Control of minimum direct gap in InAgSe2 (I-42d) by thickness of a film with (110) faces

For InAgSe2 (I-42d), we seek the thickness of a film with (110) faces that yields a minimum direct gap of 1.91 eV to within 0.05 eV, by means of PBE calculations in GPAW 26.7.0. The search is restricted to the discrete settings 4.4, 6.6, 8.8 and 10.9 Å.

The first calculation, at 6.6 Å, gives 1.33 eV. With the result too low and only one point available, the trend cannot be inferred, so we also calculate at 10.9 Å, obtaining 0.91 eV. The last step went the wrong way, so 4.4 Å, on the other side, is tried next, returning 1.94 eV. This value meets the target within the tolerance, and no further calculations are required.